For Zr3Hf2Ti3N8 (P2/m), the biaxial strain in the (001) plane is varied until the density is within 0.030 g/cm³ of 8.381 g/cm³. The runs use vdW-DF-cx in SIESTA. The available settings are limited to -4.5, -3, -1.5 and 0 %.

Starting at -1.5 %, the result is 8.600 g/cm³.
The next run uses 0 % and gives 8.396 g/cm³. It was chosen because the value so far is too high and stretching a crystal usually lowers its density.
With this result the target of 8.381 g/cm³ is met within the tolerance, after two runs in total.